Using MACE with MACE-MPA-0, we search for the biaxial strain in its plane at which SnSe (single layer) has a maximum zone-centre phonon frequency without LO shift of 191.3 cm⁻¹, to within 0.5 cm⁻¹. Runs can be done at 0, +0.75, +1.5 and +2.25 %, but not at any setting in between or beyond.

Our starting point is 0 %, which gives 181.7 cm⁻¹. The first run used the setting at one end of the range, and its value came out too low. That leaves only settings on one side, so the next run uses +1.5 %. It gives 188.4 cm⁻¹. Drawing a straight line through the last two points puts the target near +2.15 %, so we run at +2.25 %, the closest setting available, and get 191.2 cm⁻¹. That is close enough to the target of 191.3 cm⁻¹, so the search ends after three runs.

The following table gathers the runs above, listed in the sequence in which they were performed.

| strain (%) | max. phonon at Γ, no LO shift (cm⁻¹) |
|---|---|
| 0 | 181.7 |
| 1.5 | 188.4 |
| 2.25 | 191.2 |